Target: a minimum direct gap of 0.6 eV, within 0.1 eV, among 9 crystals of space group C2/m. Method: HSE06+D3(BJ) in the unnamed code, one candidate per run. The structures used here had been relaxed beforehand with a different method, r2SCAN+D3(BJ). As a guide, the mean atomic mass of each candidate, already known, is listed in the following table.

```
candidate     mean atomic mass (u)
Ge3As2P                       66.5
Sn2O3                         57.1
Nb2Sn3S10                     57.5
In2Bi2Sb2Te9                 136.0
H4C9N2O                        9.8
Pt2Sn3S10                     71.1
Al2GaTe3                      84.4
TiGeTe6                      110.8
H4C9SN2                       10.8
```

In earlier results for crystals of space group C2/m, those with a higher mean atomic mass mostly had a smaller minimum direct gap. This trend is used to decide which candidate to try next.

1. We start with TiGeTe6. Its minimum direct gap comes out as 0.8 eV.
2. The result lies above the target, which points to a higher mean atomic mass. The next candidate is In2Bi2Sb2Te9, with 136.0 u, and it gives 0.6 eV.

That is within the tolerance, so this is the crystal the search was meant to find.